Calculations with r2SCAN in GPAW are used to find which of 11 crystals that contain lanthanum has an effective electron mass of 1.116 mₑ to within 0.040 mₑ, treating one candidate at a time. The geometries were not optimized with the present method. They had been relaxed with PBEsol in advance.

Earlier calculations provide the band gap for every candidate. These values are given in the following table.

| candidate | band gap (eV) |
|---|---|
| LaH2F (P6/mmm) | 2.82 |
| LaGaO3 (cubic perovskite) | 3.91 |
| LaPS4 (I-4) | 1.82 |
| LaScO3 (P3m1) | 4.00 |
| LaLuO3 (P3m1) | 4.55 |
| LaYCl6 (P-6) | 4.59 |
| LaYH2O4 (Pm) | 4.49 |
| LaAlO3 (cubic perovskite) | 4.04 |
| LaAlS3 (I-4m2) | 0.79 |
| KLaHf2O6 (Amm2) | 4.12 |
| KLaZr2O6 (Amm2) | 3.81 |

Earlier results for crystals that contain lanthanum show that those with a larger band gap mostly have a larger effective electron mass. This guides the choice of candidates. The first calculation concerns LaAlO3. Its effective electron mass comes out at 0.534 mₑ. Because the result lies below the target, the choice falls on a crystal with a larger band gap, namely LaYCl6 (4.59 eV). The calculated value is 2.512 mₑ. On a linear estimate from the last two results, the target corresponds to a band gap of about 4.20 eV. The nearest remaining candidate is KLaHf2O6, with 4.12 eV. It gives 0.657 mₑ. Since the value falls short of the target, the next candidate should have a larger band gap. The calculation for LaLuO3, whose band gap is 4.55 eV, gives 1.127 mₑ. With this result inside the tolerance, the search identifies this crystal as the one sought.